Calculations with SevenNet-l3i5, run in SevenNet, are used here to find the biaxial strain in the (001) plane that brings the strain normal to the plane of Ni2Pd2Si3Ge (Pm) to 0.787 % within 0.200 %. Not every setting is open to calculation. Runs can be carried out at -1, -0.5, +0.5 and +1 % only.

To begin with, a calculation at +1 % yields −1.521 %. It is well established that a crystal that is stretched in a plane usually gets thinner across it. Given that the current value is too low, −0.5 % is the natural next choice, and it yields 0.765 %. That is within the tolerance, so the search ends after two runs.